### Matching a set electron affinity among films that contain zirconium

Target: an electron affinity of 3.2 eV, within 0.1 eV, among 15 films that contain zirconium. Calculations run one candidate at a time, with PBEsol in the unnamed plane-wave code. The candidates, with band gap as known from earlier calculations:

```json
[
  {"candidate": "Li2MgZrO4(100)", "crystal structure": "I-4m2", "film": "8.4 Å", "band gap (eV)": 3.835},
  {"candidate": "ZrTiPb2O6(010)", "crystal structure": "Amm2", "film": "4.0 Å", "band gap (eV)": 1.354},
  {"candidate": "CaZrS3(010)", "crystal structure": "Pnma", "film": "5.5 Å", "band gap (eV)": 1.701},
  {"candidate": "Zr2SO3(100)", "crystal structure": "–", "film": "10 Å, S at the surface", "band gap (eV)": 1.307},
  {"candidate": "ZrSiO4(001)", "crystal structure": "I4_1/a", "film": "5.2 Å", "band gap (eV)": 4.158},
  {"candidate": "ZrO2(101)", "crystal structure": "P4_2/nmc", "film": "11.8 Å", "band gap (eV)": 3.626},
  {"candidate": "Zr5Ti5Se2O18(100)", "crystal structure": "–", "film": "10 Å, Se at the surface", "band gap (eV)": 2.118},
  {"candidate": "Sr2ZrTiO6(100)", "crystal structure": "I4/m", "film": "5.6 Å", "band gap (eV)": 3.634},
  {"candidate": "ZrHf3O8(100)", "crystal structure": "Cmmm", "film": "6.8 Å", "band gap (eV)": 3.959},
  {"candidate": "Zr3S2O4(100)", "crystal structure": "–", "film": "8 Å, S at the surface", "band gap (eV)": 1.323},
  {"candidate": "Sr2ZrHfO6(100)", "crystal structure": "I4/m", "film": "11.5 Å", "band gap (eV)": 3.902},
  {"candidate": "ZrPtSn2Te8(110)", "crystal structure": "–", "film": "11 Å, Zr at the surface", "band gap (eV)": 0.236},
  {"candidate": "Zr5S2O8(101)", "crystal structure": "–", "film": "15 Å, S at the surface", "band gap (eV)": 2.125},
  {"candidate": "Zr5Si5S4O16(001)", "crystal structure": "–", "film": "13 Å, S at the surface", "band gap (eV)": 1.329},
  {"candidate": "ZrSe2(100)", "crystal structure": "P2_1/c", "film": "12.8 Å", "band gap (eV)": 0.316}
]
```

The choice follows earlier results for films that contain zirconium: those with a larger band gap mostly have a smaller electron affinity.

Zr5S2O8(101) is calculated first and gives 5.0 eV.

The value lies above the target. A larger band gap is called for, and ZrSiO4(001), at 4.158 eV, gives 3.2 eV.

The search ends here, with this crystal as the answer.